For Au2P3 (C2/m), I searched for the share of P replaced by As that gives a volume per atom of 20.910 Å³ within 0.200 Å³, using PBEsol in Quantum ESPRESSO. There are no runs outside 0, 16.7, 66.7, 83.3 and 100 %, so intermediate settings cannot be checked.

At 0 % the result is 18.543 Å³. Too low at the extreme setting means the remaining settings are all on one side. The next run uses 66.7 % and returns 20.893 Å³. Within tolerance. The answer is 66.7 %, with 20.893 Å³ (two runs in total).